Identifying a crystal of suitable Debye temperature among crystals that contain iridium

Which of 15 crystals that contain iridium has a Debye temperature of 321.68 K, within 6.00 K? The Debye temperature is calculated with MACE-MPA-0 in MACE 0.3.16 for one candidate at a time. Earlier calculations provide the volume per atom for all candidates. These values are collected below.

| candidate | volume per atom (Å³) |
|---|---|
| Mn3Co2IrGe6 (Cmmm) | 14.97 |
| Ir3RuO8 (Immm) | 11.05 |
| Al5Ni2Pt2Ir (Cm) | 14.83 |
| IrMoO5 (Amm2) | 13.62 |
| TiIr3Ru3Mo (P4mm) | 14.56 |
| IrRuSi2 (P2_1) | 13.08 |
| Zr4CoIr3Sb4 (P-43m) | 20.59 |
| TaIr2W (P4/mmm) | 15.54 |
| IrRuSi2 (Pmn2_1) | 14.00 |
| Fe3NiPt3Ir (P2/m) | 13.91 |
| Co2Ir (I4/mmm) | 12.32 |
| TaIr2Mo5 (P-4m2) | 15.60 |
| NiCu3Ir4 (P2) | 13.23 |
| YCo3Ir2 (P6/mmm) | 15.46 |
| CoIrRu2 (P3m1) | 13.41 |

For crystals that contain iridium, earlier results indicate that the volume per atom and the Debye temperature mostly move in opposite directions: a larger volume per atom tends to accompany a smaller value of Debye temperature. The choice of candidates follows this. The first candidate is Mn3Co2IrGe6, with a Debye temperature of 403.60 K. Too high a value calls for a larger volume per atom, so TaIr2Mo5 (15.60 Å³) follows. It gives 322.58 K. This is the crystal that was looked for, and the search ends.